Finding the pressure that gives LiNbS2 (P6_3/mmc) a chosen lattice parameter a

For LiNbS2 (P6_3/mmc), the question is at which pressure the lattice parameter a reaches 3.274 Å, within 0.005 Å. Calculations with PBEsol in VASP answer it one run at a time. The calculations can only be carried out at a fixed set of settings, namely 0, 3, 6 and 12 GPa.

The search opens at 0 GPa, with a result of 3.329 Å.

With the current result too high, physics offers a clear hint: pressure usually shortens the lattice parameters. Following that hint, the search moves to 3 GPa, which gives 3.301 Å.

The last two points, joined by a straight line, suggest about 5.9 GPa. So the next run is at 6 GPa, the nearest setting, with a result of 3.276 Å.

That result lies within the tolerance, and the search ends here, after three runs.